At which strain along [100] under uniaxial stress does the uniaxial stress of Ti2V2Si3Ge (Pm) come to 5.8 GPa, within 0.6 GPa? This was answered with MACE-MPA-0 calculations in MACE. Runs were possible only at -2.4, -1.2, +1.2 and +2.4 %.

A first calculation at -2.4 % returned -6.9 GPa. The value so far was too low. Since more stretching needs more tensile stress, the next run used +1.2 %, which gave 3.0 GPa. A straight line through the two latest runs gave about +2.2 % for the target, so the next run was at +2.4 %, the closest available. It gave 5.8 GPa. That met the target of 5.8 GPa within the tolerance, which closed the search.

Below is the full sequence of runs, given in the order they were performed.

```
strain (%),uniaxial stress (GPa)
-2.4,-6.9
1.2,3.0
2.4,5.8
```